Which share of V replaced by Ta brings the longitudinal speed of sound of V (bcc) to a set value

For V (bcc), the longitudinal speed of sound is to be brought to 3.5 km/s, within 0.1 km/s, by choosing the share of V replaced by Ta. Calculations with PET-OMAD-S in UPET at different settings settle the question. Here the available settings are 25, 50, 75 and 100 %, and results exist for no others.

Starting at 25 %, the result is 4.3 km/s. We started at one end of the available settings, and the value there is too high. Only the settings on the opposite side can help, so the next run uses 75 % and yields 3.7 km/s. A straight line through the last two runs reaches the target at about 92 %. The nearest available setting is 100 %, which gives 3.5 km/s. With this result inside the tolerance, the search is finished.